Among 9 films that contain aluminium, a crystal with an electron affinity of 3.93 eV is sought, within a tolerance of 0.04 eV. Each candidate is calculated in turn, with HSE06@PBE in GPAW 26.7.0. The crystal structures were relaxed beforehand with PBE.

From previous calculations, the following values of the band gap are known for the candidates.

```
candidate           crystal structure                   film  band gap (eV)
AlIn2AsP2(100)                   Imm2                  4.2 Å            2.6
YAl3N4(100)                      C2/m                 14.8 Å            2.2
AlSb(110)                 zinc blende                 15.4 Å            1.2
Li2AlGaO4(010)                   C2/m                  4.3 Å            3.6
Al2Ga3As5(100)                   Imm2                  4.1 Å            2.4
AlGaB2N4(11-20)                  P3m1                  4.3 Å            2.8
Al2Ga2SbP2N(11-20)                  –  8 Å, N at the surface            2.0
AlGa2As2P(100)                   Imm2                  4.0 Å            2.6
AlBN2(010)                         Cm                  5.4 Å            3.3
```

Previous results for films that contain aluminium point to an opposing tendency, namely that a larger band gap mostly accompanies a smaller electron affinity. This informs the choice. The first calculation, for YAl3N4(100), yielded 2.22 eV. The result falls short of the target. The next candidate is therefore AlSb(110), whose band gap is smaller at 1.2 eV. Its result was 3.95 eV. This identifies the crystal in question, and no further candidates were examined.